For MgZn7O8 (P3m1), we looked for the biaxial strain in the (0001) plane at which the density was 5.41 g/cm³, give or take 0.01 g/cm³. We ran PET-OMAD-S in UPET 0.3.1 at one setting after another. We restricted ourselves to -3, -2, -1 and 0 %, because no calculations could be carried out at any other setting.

As a starting point we chose 0 %. The result was 5.35 g/cm³. At this point the value was too low. We knew that stretching a crystal usually lowers its density, so we chose −2 % as the next setting, on the side that this pointed to. It gave 5.46 g/cm³. From the last two points, a straight line gave about −1.1 % for the target. The nearest available setting was −1 %. It gave 5.41 g/cm³. This was within the tolerance, so the search stopped here.